I am searching 16 crystals of space group P-6m2 for a density of 4.6 g/cm³, within 0.3 g/cm³, calculating one candidate at a time with PBEsol in SIESTA. For each candidate I already have the mean atomic mass:

| candidate | mean atomic mass (u) |
|---|---|
| Y2AlGaO6 | 37 |
| NbAg2AuO4 | 71 |
| Mg2Cu2AsP | 47 |
| ZrMoN2 | 54 |
| Na4SrCS | 32 |
| W2SiC | 102 |
| Nb2CO | 53 |
| VMoN2 | 44 |
| ZrWN2 | 76 |
| ZrTi7S8 | 43 |
| ZnSnN2 | 53 |
| ZrCrN2 | 43 |
| ScInN2 | 47 |
| Nb4WC2N3 | 62 |
| Li6BiP | 35 |
| Y2In3Cd3 | 107 |

I go by a trend among crystals of space group P-6m2: a higher mean atomic mass usually comes with a higher density.

The first candidate is Y2In3Cd3, and its density comes out as 6.9 g/cm³. The result is above the target, so I picked W2SiC, with a lower mean atomic mass of 102 u. Result: 13.6 g/cm³. W2SiC went the wrong way, contrary to the rule of thumb. Clearly the mean atomic mass is not the only factor. To bring the value down I chose Na4SrCS, whose mean atomic mass of 32 u is lower. Its result is 2.3 g/cm³. Below target. Next candidate: ScInN2, mean atomic mass 47 u, which is higher. It gives 5.5 g/cm³. Above target. Next candidate: ZrTi7S8, mean atomic mass 43 u, which is lower. It gives 4.8 g/cm³. This is within tolerance, so the search ends here after five runs.